**Searching crystals of three elements for a target band gap**

The target is a band gap of 0.66 eV, within 0.05 eV, and the candidates are 9 crystals of three elements. Calculations with HSE06 in VASP 6.6.1 are run for one candidate after another. The crystal structures used here were relaxed beforehand with r2SCAN+D3(BJ).

Each candidate's mean atomic mass is already known. The table below lists these values.

| candidate | mean atomic mass (u) |
|---|---|
| Hf3TiS8 (P2/m) | 70 |
| VClO (Pmmn) | 34 |
| TiPBr (P3m1) | 53 |
| Sn4Te3Se5 (P3m1) | 104 |
| In2SeS (P-6m2) | 85 |
| Sb2TeSe2 (R-3m) | 106 |
| Sn3Se4S2 (P3m1) | 82 |
| Al4Se3S (P3m1) | 47 |
| W3MoS8 (Imm2) | 75 |

Previous results for crystals of three elements point to a common trend, in which candidates with a higher mean atomic mass mostly have a smaller band gap. This trend is used to pick the next candidate. The first crystal to be calculated is Hf3TiS8, and the result is 1.41 eV. The last result exceeds the target, so Sb2TeSe2 is calculated next, with a higher mean atomic mass of 106 u. It gives 0.64 eV. That meets the target of 0.66 eV within the tolerance, and the search stops after two runs.